We are given 12 crystals that contain nitrogen and need one with an effective hole mass of 0.36 mₑ, to within 0.04 mₑ. Candidates are calculated one by one using r2SCAN in GPAW 26.7.0. Before these calculations, all structures were relaxed with a different method, PBEsol.

For each candidate, the minimum direct gap from earlier calculations is listed here.

```
candidate  structure  minimum direct gap (eV)
AlGa2N3        I-4m2                    3.076
InBN2           P3m1                    1.093
Al2PN             Cm                    1.030
YScN2           P3m1                    2.197
YAlN2           P3m1                    2.953
Y3Sc2InN6       P2/m                    0.965
AlB2PN2        I-4m2                    1.488
ScInN2         P-4m2                    2.317
AgPN2          I-42d                    3.128
GaInN2         I-42d                    0.860
AlIn2N3           R3                    1.012
Sc2GaBN4          Pm                    2.260
```

Among crystals that contain nitrogen, earlier results show that the effective hole mass is mostly larger where the minimum direct gap is larger. This rule guides the search.

We begin with AgPN2 and obtain 1.30 mₑ.

Too high, then. Next is AlB2PN2, whose minimum direct gap of 1.488 eV is smaller, and it yields 0.38 mₑ.

Here we have found the crystal in question, and no further run is needed.